Sought: the strain along [100] under uniaxial stress that gives AlIn3As4 (Cm) a uniaxial stress of 1.0 GPa ± 0.2 GPa. Method: PBE. Program: GPAW 26.7.0. Calculations are available only at -2, -1, +1 and +2 %.

The first run, at +2 %, gives 1.7 GPa. It is known that more stretching needs more tensile stress. As the value so far is too high, the search continued with +1 %. The result was 0.9 GPa. This satisfies the tolerance for the target value 1.0 GPa, and the search ends after two runs. The setting for exactly 1.0 GPa, interpolated from the runs, is about +1.12 %.